**Density of states near the Fermi level as a criterion for choosing among crystals of space group C2/m that contain cobalt**

The question considered here is which of 9 crystals of space group C2/m that contain cobalt has a density of states near the Fermi level of 0.411 states/eV per atom, within 0.040 states/eV per atom. The density of states near the Fermi level is calculated for one candidate at a time with PBE in GPAW 26.7.0.

Known in advance for all candidates is the mean atomic mass, as listed here:

| candidate | mean atomic mass (u) |
|---|---|
| Al6Co | 31.5 |
| Fe6Co | 56.3 |
| Co3NiCu2 | 60.4 |
| Al5Co2Rh3 | 56.2 |
| CoNi3Pt2 | 104.2 |
| Co4Ir | 85.6 |
| Co2Rh | 73.6 |
| MnFe2Co2 | 56.9 |
| Co2TeO | 65.4 |

The choice follows a trend seen in earlier results for crystals of space group C2/m that contain cobalt, in which a higher mean atomic mass mostly goes with a higher density of states near the Fermi level.

Fe6Co is calculated first and gives 0.769 states/eV per atom.

Being too high, this result points to a crystal with a lower mean atomic mass. The choice falls on Al6Co (31.5 u), which yields 0.439 states/eV per atom.

Its value lies within the tolerance, and this crystal is accordingly the one that was sought. The search required two runs.